Controlling the Poisson's ratio of Sr2HN (R-3m) through the strain along [11-20] under uniaxial stress

Calculations with PBEsol in Quantum ESPRESSO 7.5 were used to establish the strain along [11-20] under uniaxial stress at which Sr2HN (R-3m) attained a Poisson's ratio of 0.2090, with a tolerance of 0.0006. The grid of settings comprised -1.2, 0, +1.2 and +2.4 % only.

The search began at 0 %, where the value was 0.2127. The result exceeded the target. With only one point available, the direction of change was unknown, and a further run at +1.2 % gave 0.2086.

The value was within the tolerance, and the search was complete after two runs. An interpolation of the results indicated that exactly 0.2090 would be obtained at roughly +1.08 %.